Dependence of the uniaxial stress of MoN (P6_3mc) on strain along [0001] under uniaxial stress

For MoN (P6_3mc), we seek the strain along [0001] under uniaxial stress at which the uniaxial stress comes to −8.658 GPa within 2.000 GPa, using PBEsol calculations in VASP 6.6.1. Calculations are available only at -3, -1.5, +1.5 and +3 %, so the answer must be chosen from these settings.

At +3 %, the starting point, the result is 18.267 GPa. It is known that more stretching needs more tensile stress. The present value is too high, so the search moves to +1.5 % and obtains 9.427 GPa. The last two points, joined by a straight line, meet the target at roughly −1.6 %. The closest available setting is −1.5 %, with a result of −9.822 GPa. With this result inside the tolerance, the search stops.